Among 9 crystals that contain cobalt, I looked for one with a density of 6.95 g/cm³ within 0.20 g/cm³, calculating the density with LDA in SIESTA for one candidate at a time. I list below the mean atomic mass of each candidate, which is known in advance.

```
candidate   structure  mean atomic mass (u)
CoNiB2          I-4m2                 34.81
Al4CoNiRu2       R-3m                 53.46
CoNiPd2          P3m1                 82.62
MnZn3Be3Co      P-4m2                 42.13
Al2CoRu        P4/mmm                 53.49
InCoCuPd        F-43m                 85.93
TiCo2O4        spinel                 32.82
Al4CoCu          C2/m                 38.40
AlCo3            Pmmn                 50.95
```

The choice of candidates was guided by earlier results for crystals that contain cobalt, in which a higher mean atomic mass was mostly accompanied by a higher density.

1. I started the search with AlCo3, whose density came out as 8.00 g/cm³.
2. The value exceeds the target. I therefore chose a candidate with a lower mean atomic mass, namely MnZn3Be3Co (42.13 u), and obtained 6.91 g/cm³.

This crystal is therefore the one I was looking for.